The aim is to find the strain along [010] under uniaxial stress that brings the minimum direct gap of Si2CO6 (C2) to 8.18 eV within 0.01 eV, using HSE06@PBE calculations performed in GPAW. Before these calculations, all structures were relaxed with PBE. The available runs are restricted to the settings -2, -1, 0, +1 and +2 %.

The search starts at 0 %, where the result is 8.23 eV. As the value is too high and its dependence on the setting is not yet known, the next run is placed at -2 %. It gives 8.32 eV. From the last two runs, a linear estimate puts the target at approximately +1.1 %. The next run is therefore at +1 %, the nearest setting available, and gives 8.18 eV. This lies within the tolerance, and the search is complete after three runs.

All calculations are collected in the following table, in order of execution.

| strain (%) | minimum direct gap (eV) |
|---|---|
| 0 | 8.23 |
| -2 | 8.32 |
| 1 | 8.18 |